This search fixes the biaxial strain in the (100) plane for which AlB3N4 (P-4m2) reaches a minimum direct gap of 3.15 eV, give or take 0.02 eV. Calculations: PBEsol, VASP. The setup allows runs at -2.25, -1.5, -0.75 and 0 % and at no other settings.

At 0 % the calculation returns 3.31 eV. The value from the first run, at an end of the range, is too high. The search therefore continues on the remaining side with −1.5 %, and the result is 3.10 eV. The runs at −1.5 % and 0 % enclose the target. At −0.75 %, between the two, we obtain 3.21 eV. No setting meets the target. The neighbouring settings −1.5 % and −0.75 % bracket 3.15 eV, yet both miss the tolerance. −1.5 % comes closest at 3.10 eV, and linear interpolation puts the target near −1.16 %.

Here are the runs from this entry, in the order they ran.

| strain (%) | minimum direct gap (eV) |
|---|---|
| 0 | 3.31 |
| −1.5 | 3.10 |
| −0.75 | 3.21 |